### Screening crystals that contain rubidium for a target band gap

Using r2SCAN in GPAW, we calculate the band gap of one candidate after another from 10 crystals that contain rubidium until one comes within 0.100 eV of 0.609 eV. Before these calculations, the structures were relaxed with PBEsol.

The table below gives the mean atomic mass of each candidate, which is known in advance.

| candidate | structure | mean atomic mass (u) |
|---|---|---|
| RbYO2 | R-3m | 52 |
| Rb2SbBr6 | Fm-3m | 86 |
| RbAgS | P4/nmm | 75 |
| Rb2Pd3Te4 | Fddd | 111 |
| RbYS2 | R-3m | 60 |
| RbK3Na4Se4 | P-43m | 51 |
| Rb3AgBr4 | Pm-3m | 85 |
| RbTlO2 | R-3m | 80 |
| RbMnTe2 | I-4m2 | 99 |
| RbLiO | Pnma | 36 |

Since earlier results for crystals that contain rubidium show the band gap mostly to be smaller when the mean atomic mass is higher, the candidates are chosen with this in mind.

The first candidate is Rb3AgBr4, whose band gap comes out as 2.076 eV. Since the value exceeds the target, the next candidate should have a higher mean atomic mass. This is Rb2Pd3Te4, at 111 u, which yields 0.621 eV. This crystal meets the requirement, and the search is complete.